What we set out to find was the strain along [001] under uniaxial stress that brought the transverse strain of FeCoNiPt (Pmmm) to −0.74 % within 0.07 %, using EAM calculations in LAMMPS. Only the settings -1.6, -0.8, +0.8 and +1.6 % are admissible for the calculations.

We opened with a run at −1.6 %. It returned 0.74 %.

Since a crystal that is stretched in one direction usually shrinks across it, and our value was too high, we went to −0.8 % next. It came out at 0.37 %.

The linear estimate from the last two runs put the target at about +1.60 %, so we went to +1.6 %, the nearest available setting. That gave −0.70 %.

That fell inside the tolerance, and we were done after three runs.

For reference, this is every run we made, listed in the order we made them.

<table>
<tr><th>strain (%)</th><th>transverse strain (%)</th></tr>
<tr><td>−1.6</td><td>0.74</td></tr>
<tr><td>−0.8</td><td>0.37</td></tr>
<tr><td>1.6</td><td>−0.70</td></tr>
</table>